### How to tune the density of Ge3Sn2 (Cm) through the biaxial strain in the (001) plane

For Ge3Sn2 (Cm), we want to find the biaxial strain in the (001) plane at which the density comes to 5.432 g/cm³, within 0.008 g/cm³. We answer this with calculations using PBEsol in VASP 6.6.1. Before we look for an answer, keep in mind that calculations can only be run at a fixed set of settings, namely 0, +0.75, +1.5 and +2.25 %.

As a starting point we choose 0 %, and the calculation gives 5.534 g/cm³.

At this point the result is too high. Here a basic fact helps us: stretching a crystal usually lowers its density. Following it, we choose +1.5 % for the next run and obtain 5.432 g/cm³.

Because this is within the tolerance, the search is finished after two runs.